Finding the strain along [0001] under uniaxial stress that gives TeO3 (R-3c) a chosen band gap

For TeO3 (R-3c), we search for the strain along [0001] under uniaxial stress that brings the band gap to 1.24 eV, accepting any result within 0.01 eV. All runs use PBEsol in the unnamed plane-wave code. Runs are available at 0, +1, +2 and +3 % and at no other settings.

Starting at 0 %, we get a result of 1.36 eV. With the first run at a limit of the range and its value too high, the remaining choices all lie on one side. The run at +1 % yields 1.30 eV.

Drawing a straight line through the last two points puts the target near +2.0 %. We run the closest available setting, +2 %, and obtain 1.23 eV. With this result inside the tolerance, we stop after three runs.